# Finding the biaxial strain in the (100) plane that gives TaNi2 (I4/mmm) the wanted maximum zone-centre phonon frequency without LO shift

The question here is at which biaxial strain in the (100) plane the maximum zone-centre phonon frequency without LO shift of TaNi2 (I4/mmm) reaches 241.72 cm⁻¹, within 1.00 cm⁻¹. I answer it with calculations using PBE in VASP. For reference, the settings that can be run are 0, +0.75, +1.5 and +2.25 %. Values in between cannot be computed directly.

First run: at 0 %, the value is 247.74 cm⁻¹. The starting point was the extreme setting, and the value it produced was too high. Because no setting lies further out, the remaining candidates are all on one side. Running +1.5 % gives 234.95 cm⁻¹.

The straight line through the two latest points crosses the target at roughly +0.71 %. At +0.75 %, the nearest setting, the value is 241.31 cm⁻¹. The target of 241.72 cm⁻¹ is now met within the tolerance, so the search ends after three runs.

The table below lists all runs described above, in the order in which they were made.

| strain (%) | max. phonon at Γ, no LO shift (cm⁻¹) |
|---|---|
| 0 | 247.74 |
| 1.5 | 234.95 |
| 0.75 | 241.31 |